Searching among crystals that contain sulfur for a chosen density

The task is to pick out, from 14 crystals that contain sulfur, one that has a density of 7.00 g/cm³ within 0.30 g/cm³. We calculate the density for a single candidate at a time with vdW-DF-cx, run in SIESTA 5.4.2. We already know the mean atomic mass for all candidates, and it is listed below.

```
candidate  structure  mean atomic mass (u)
GaCuS2          R-3m                    49
MgPbS2           R3m                    74
ZrHfSe3S3         Pm                    75
CrSBr           Pmmn                    55
HgSnPb3S5       I4mm                   110
Hg5SeS4          R3m                   121
Ge4Se3S           Pm                    70
Pt4Se3SO4       P3m1                    93
TaS2            R-3m                    82
MoTeS            R3m                    85
GeSnS2        Cmc2_1                    64
GeSnS2            Cm                    64
HfS        NiAs type                   105
SnSeS           P3m1                    77
```

To choose among the candidates, we rely on earlier results for crystals that contain sulfur. In those, a higher mean atomic mass has mostly been accompanied by a higher density.

To get started, we calculate HfS and obtain 10.49 g/cm³.

This is too high, so we next try a crystal with a lower mean atomic mass: Ge4Se3S, whose mean atomic mass is 70 u. It gives 5.16 g/cm³.

Estimate by straight line: mean atomic mass ≈ 82 u. Next TaS2 (82 u): 7.19 g/cm³.

So this is the crystal we were looking for, with a result close enough to 7.00 g/cm³. The search took three runs.